This search determines the biaxial strain in the (001) plane that brings the volume per atom of TaNbN2 (Pmm2) to 11.102 Å³, within 0.020 Å³. Calculations use PBE and are performed in CP2K. Runs are available only at the following settings: 0, +1, +2 and +3 %.

Starting at 0 %, the result is 10.954 Å³. As stretching a crystal usually gives it more volume, a value that is too low indicates on which side to continue. The next run uses +1 % and yields 11.115 Å³. This is within the tolerance, and the search ends.